The question is which of 10 crystals that contain carbon has a density of 13.362 g/cm³, within 0.200 g/cm³. I calculated the density one candidate at a time with PET-OMat-S in UPET 0.3.1. For each candidate I already had the mean atomic mass, shown in this table.

```
candidate   structure  mean atomic mass (u)
Hf4CN3           C2/m                 96.00
Ti4AlSnC2       P-6m2                 45.15
Hf2Ti4CN        P-3m1                 71.81
Zr3Al2W3C4      P-3m1                 77.27
CsLu2AsC         P4mm                113.96
SnPb3C2        C222_1                127.39
HfNbC2           Pmmn                 73.85
Ti3Al2W3C4      P-3m1                 66.43
Si8GeC            R3m                 30.93
Zr2Si3C5         P3m1                 32.68
```

For crystals that contain carbon, earlier results show that those with a higher mean atomic mass mostly have a higher density, so I used that to guide the choice. The first run, on HfNbC2, gives 10.278 g/cm³. To bring the value up, Hf4CN3 is chosen for its higher mean atomic mass (96.00 u). Result: 13.401 g/cm³. So this crystal is the answer, after two runs.